I look for a minimum direct gap of 0.40 eV, within 0.10 eV, among 9 crystals that contain zinc. The calculations are done with PBE in GPAW 26.7.0, one crystal at a time. The crystal structures had been relaxed beforehand with a different method, PBEsol. I already know the mean atomic mass of all candidates. Here it is:

<table>
<tr><th>candidate</th><th>structure</th><th>mean atomic mass (u)</th></tr>
<tr><td>CaZnCd2F8</td><td>Immm</td><td>40</td></tr>
<tr><td>MgZnSn2O6</td><td>Cm</td><td>42</td></tr>
<tr><td>LiZnSb</td><td>P6_3mc</td><td>65</td></tr>
<tr><td>Zn4SeS3</td><td>P3m1</td><td>55</td></tr>
<tr><td>ZnCu2SiS4</td><td>I-4</td><td>44</td></tr>
<tr><td>ZnSiN2</td><td>P3m1</td><td>30</td></tr>
<tr><td>MgZnSn2O6</td><td>R3</td><td>42</td></tr>
<tr><td>ZnP2O6</td><td>Cc</td><td>25</td></tr>
<tr><td>ZnPb3Se4</td><td>P3m1</td><td>125</td></tr>
</table>

Among crystals that contain zinc, a higher mean atomic mass has mostly gone with a smaller minimum direct gap in earlier results, so I let that steer the search. I start with MgZnSn2O6 (R3), whose minimum direct gap comes out at 2.15 eV. The result is too high. The next candidate should have a higher mean atomic mass, so I take LiZnSb, with 65 u, and obtain 0.44 eV. That meets the target 0.40 eV within the tolerance, so the search ends with this crystal.